Calculations with MACE-MPA-0 in MACE 0.3.16 were used to find the pressure at which the lattice parameter c of GeTe (R3m) came to 10.55 Å, to within 0.03 Å. Runs were available for 0, 0.5, 1 and 2 GPa, and only for these.

The run at 0 GPa came first and yielded 11.13 Å.

The result up to this point was too high, and pressure usually shortens the lattice parameters. The search accordingly moved to 1 GPa, where the value was 10.88 Å.

From the last two runs, a linear estimate placed the target near 2.32 GPa. Since 2 GPa was the closest available setting, it was used, giving 10.56 Å.

This lay close enough to 10.55 Å, and the search was ended after three runs.